The lattice parameter c of CuBiS2 (P3m1) as a function of pressure

The target is a lattice parameter c of 7.0750 Å for CuBiS2 (P3m1), within 0.0100 Å. We calculate with PET-MAD-S 1.6 in UPET 0.3.1 to locate the pressure that gives it. Runs are available at 0, 2, 4 and 6 GPa and at no other setting.

The search begins at 2 GPa, which gives 7.1280 Å. The result is too high. One point does not fix the direction, so we test 4 GPa, which yields 7.1901 Å. A straight line through the two latest points meets the target near 0.3 GPa. At 0 GPa, the closest available setting, we obtain 7.0789 Å. The result lies within the tolerance, which ends the search after three runs.